# Density of crystals of two elements: search for a set value

Task: among 16 crystals of two elements, find one with a density of 6.34 g/cm³ (tolerance 0.40 g/cm³). Method: PBEsol+rVV10, in Quantum ESPRESSO, one candidate per run. Known in advance, the mean atomic mass of every candidate:

```
candidate   structure  mean atomic mass (u)
PbO            P4/nmm                   112
MnPt3      Cu3Au type                   160
SnTe        rock salt                   123
NiPt           P4/mmm                   127
TiMo             Cmmm                    72
MgS         rock salt                    28
FeO         rock salt                    36
TiNi        CsCl type                    53
SnO            P4/nmm                    67
MoGe2          I4/mmm                    80
TaRu           P4/mmm                   141
HfC         rock salt                    95
TiAu        CsCl type                   122
PtSe2       CdI2 type                   118
TlBr        CsCl type                   142
WMo              Cmmm                   140
```

Trend for crystals of two elements from earlier results: higher mean atomic mass, mostly higher density. The candidates are chosen accordingly.

The first candidate is MnPt3. Its density: 18.84 g/cm³.

Since the last result is too high, the next candidate has a lower mean atomic mass: TiNi, at 53 u, giving 6.91 g/cm³.

The linear estimate for the mean atomic mass is about 48 u, and of the remaining candidates FeO comes nearest, with 36 u. It gives 6.37 g/cm³.

The target is 6.34 g/cm³, and this crystal meets it. Total: three runs.